This search goes through 8 crystals that contain selenium, calculating the minimum direct gap of each in turn with PBEsol in Quantum ESPRESSO, until one reaches 0.646 eV within 0.020 eV. Known values of the formation energy, from earlier calculations, for each candidate:

| candidate | structure | formation energy (eV/atom) |
|---|---|---|
| ZrHfSe2O2 | Pmm2 | -2.2189 |
| K5CuSe3 | P-62m | -0.8326 |
| Zn8SeS7 | P3m1 | -0.7983 |
| Zn4Te3Se | R3m | -0.4392 |
| Cd7Se2S5 | I-4m2 | -0.6032 |
| Zn5Te2Se3 | Imm2 | -0.5386 |
| Cd5HgSe2S4 | P3m1 | -0.5260 |
| Pb3TeSeS | P3m1 | -0.4796 |

For crystals that contain selenium, a higher formation energy has mostly gone with a smaller minimum direct gap in earlier results. The choice is guided by that.

Starting with Zn5Te2Se3 gives 0.777 eV.

Above target, so the search moves to a higher formation energy: Zn4Te3Se at -0.4392 eV/atom gives 0.640 eV.

That matches the target of 0.646 eV, so this is the crystal the search was looking for. Total: two runs.